The question is at what pressure the lattice parameter a of AlCu2Ag (R3m) equals 4.183 Å, give or take 0.003 Å. Each run is a PET-OMAD-S calculation in UPET. The available settings are 0, 1.5, 3, 4.5 and 6 GPa, and no others.

We start at 0 GPa and get 4.229 Å.
We are too high at the moment. Since pressure usually shortens the lattice parameters, 1.5 GPa is the sensible next step. It comes out at 4.213 Å.
A linear estimate from the last two points puts the target near 4.3 GPa. We run the closest available setting, 4.5 GPa, and get 4.184 Å.
Good enough. The search is finished.